### Finding a crystal with a chosen volume per atom among crystals that contain zinc

Our task is to find, among 13 crystals that contain zinc, a crystal with a volume per atom of 29.028 Å³, within 0.800 Å³. Each candidate gets its own MACE-MPA-0 calculation in MACE. We already know the mean atomic mass of every candidate, so we list it here:

| candidate | structure | mean atomic mass (u) |
|---|---|---|
| K4ZnP2 | R-3m | 41 |
| ZnHgTeS | R3m | 106 |
| ZnCdTe2 | P-4m2 | 108 |
| MgZn4CdO6 | Cmmm | 41 |
| ZnSnO2 | R-3m | 54 |
| ZnAu2SnO4 | P-3m1 | 80 |
| Hf2ZnHgO6 | R-3 | 72 |
| ZnPbS2 | R-3m | 84 |
| MgZn5Se6 | P3m1 | 69 |
| Zn2SiGeSb4 | Pc | 90 |
| ZnCoO2 | P3m1 | 39 |
| ZnCd2S3 | I-4m2 | 64 |
| MgZnTe2 | P3m1 | 86 |

Here the mean atomic mass helps us. For crystals that contain zinc, earlier results show that a higher mean atomic mass mostly means a larger volume per atom, so we pick candidates accordingly.

We try ZnCoO2 first and find 12.373 Å³.

Too low. We move to a higher mean atomic mass and take ZnPbS2, whose mean atomic mass is 84 u. It gives 21.303 Å³.

The result is below the target, so we go for a higher mean atomic mass. With ZnHgTeS, at 106 u, we get 28.259 Å³.

So this is the crystal we are looking for, and we stop after three runs.